Effective hole mass of In8Te2Se5S (single layer) as a function of strain along the line at right angles to a shortest lattice vector under uniaxial stress

The question is at which strain along the line at right angles to a shortest lattice vector under uniaxial stress the effective hole mass of In8Te2Se5S (single layer) reaches 0.590 mₑ, within 0.020 mₑ. I answered it with PBE+D3(BJ) calculations in CP2K. The structures were not relaxed with the method used here. That step was done with PBEsol. The runs are limited to -3, -1.5, 0, +1.5 and +3 %.

Starting at +1.5 %, I got 0.273 mₑ. This is too low. I needed a second point to see the direction. At -1.5 % I get 0.279 mₑ. The direction was right, the distance too short. The next run, at -3 %, gives 0.586 mₑ. This one is within the tolerance. The search is finished.